### ZrTi2MoSi4 (Pm): strain along [100] under uniaxial stress required for a given density

The strain along [100] under uniaxial stress is sought at which ZrTi2MoSi4 (Pm) has a density of 5.523 g/cm³ (tolerance 0.006 g/cm³). Runs are done with LDA in CP2K. Calculations are restricted to the settings 0, +1.2, +2.4 and +3.6 %.

Starting at 0 %, the result is 5.601 g/cm³. The result so far is too high, and stretching a crystal usually lowers its density. On that basis the search continues with +1.2 %, which returns 5.569 g/cm³. A straight line through the last two runs reaches the target at about +2.9 %. The nearest available setting, +2.4 %, gives 5.536 g/cm³. The last step went the right way but not far enough. The next run, at +3.6 %, gives 5.504 g/cm³. Between +2.4 % and +3.6 % there is no further setting to try, and the target of 5.523 g/cm³ sits between their results without either being close enough. The nearest value is 5.536 g/cm³, from +2.4 %. Interpolation between the two points puts the target at about +2.9 %.